We are looking for a crystal among 14 crystals with the rutile structure whose maximum zone-centre phonon frequency without LO shift is 477 cm⁻¹ to within 20 cm⁻¹. The maximum zone-centre phonon frequency without LO shift is calculated for one candidate after another, using PBEsol in VASP.

The table below lists the mean nearest-neighbour distance for each candidate, taken from earlier calculations.

```
candidate	mean nearest-neighbour distance (Å)
RhO2	1.94
ZrO2	2.10
IrS2	2.31
PdF2	2.08
Na2O	2.28
WO2	1.97
K2O	2.64
Li2O	1.89
MgBr2	2.64
SnSe2	2.66
Rb2O	2.76
NbO2	2.01
GeO2	1.89
Ti2N	2.06
```

Our choice was guided by earlier results for crystals with the rutile structure, which show that those with a larger mean nearest-neighbour distance mostly have a lower maximum zone-centre phonon frequency without LO shift.

The first candidate is MgBr2, and its maximum zone-centre phonon frequency without LO shift comes out as 279 cm⁻¹.

That is too low. The next candidate should have a smaller mean nearest-neighbour distance, so we choose IrS2, with 2.31 Å, and obtain 487 cm⁻¹.

This crystal is therefore the one we set out to find, with 477 cm⁻¹ as the target, and no further candidates needed checking.